## Finding the pressure at which NaLaZr2O6 (Pmm2) attains a chosen density

Using PBE in VASP, I searched for the pressure at which the calculated density of NaLaZr2O6 (Pmm2) equals 5.321 g/cm³ to within 0.020 g/cm³. Calculations can be carried out only at the following settings: 0, 3, 6 and 9 GPa.

My first run used 0 GPa and gave a value of 5.088 g/cm³. It is known that pressure raises the density. As my value so far was too low, I moved to 3 GPa, where the calculation gave 5.206 g/cm³.

From a linear estimate through the last two points, the target should lie at roughly 5.9 GPa. I chose 6 GPa as the nearest available setting, which gave 5.314 g/cm³. With this value inside the tolerance, I stopped the search after three runs in total.